Objective: a band gap of 2.120 eV ± 0.020 eV for Ga2O3 (C2/m), reached by adjusting the biaxial strain in the (010) plane. Method: PBEsol, run in SIESTA. No settings other than -1.5, -0.75, 0, +0.75 and +1.5 % can be run.

The first run, at +0.75 %, gives 2.037 eV. Too low. With one point the trend is unknown, so 0 % is tried next, giving 2.129 eV. That meets the target of 2.120 eV within the set tolerance, so no further runs are needed. Interpolation gives approximately +0.073 % for an exact value of 2.120 eV.